The question is at which biaxial strain in the (0001) plane the mean nearest-neighbour distance of ZnSe (wurtzite) reaches 2.4616 Å, within 0.0010 Å. This can be answered with calculations using PET-MAD-S 1.6 in UPET 0.3.1. The set of settings is fixed at -2, -1, 0, +1 and +2 %, and runs outside that set are not possible.

The first run, at 0 %, gives 2.4541 Å. So far the result is too low, and because stretching a crystal usually moves its atoms apart, the search moves to +1 %. That run gives 2.4619 Å. That is within tolerance of the target, so the search stops here. Interpolated between the calculated points, the setting for exactly 2.4616 Å is roughly +0.96 %.